# Search for the strain along [111] under uniaxial stress at which SrTiO3 (cubic perovskite) reaches a target density

The target is a density of 5.156 g/cm³ for SrTiO3 (cubic perovskite), with an accepted deviation of 0.004 g/cm³. The required strain along [111] under uniaxial stress is found from a series of PET-OMAD-S calculations in UPET. The available settings are limited to -1.6, -0.8, 0, +0.8 and +1.6 %, and no runs are possible at other values.

The first run is made at 0 % and gives 5.177 g/cm³. Because stretching a crystal usually lowers its density and the current value is too high, +0.8 % is chosen for the next run. It yields 5.155 g/cm³. With this result inside the tolerance, the search is complete after two runs. If the results are interpolated, a value of exactly 5.156 g/cm³ corresponds to a setting of about +0.764 %.